## K2NaCl3 (P-3m1): the biaxial strain in the (0001) plane at which a target maximum zone-centre phonon frequency without LO shift is reached

For K2NaCl3 (P-3m1), the biaxial strain in the (0001) plane is to be found at which the maximum zone-centre phonon frequency without LO shift comes to 207.20 cm⁻¹, with a tolerance of 0.50 cm⁻¹. The runs are done with PBEsol in VASP. Only the settings -1.5, -0.75, 0, +0.75 and +1.5 % can be used for the runs.

First, 0 % is tried. This gives 201.53 cm⁻¹. Too low a value is found, but one run does not show the direction. A second run at −0.75 % gives 204.28 cm⁻¹. Linear estimation from the last two runs points to about −1.55 %, so −1.5 % is used as the nearest setting. This yields 207.50 cm⁻¹. This result is accepted, as it falls within the tolerance of the target. The search required three runs.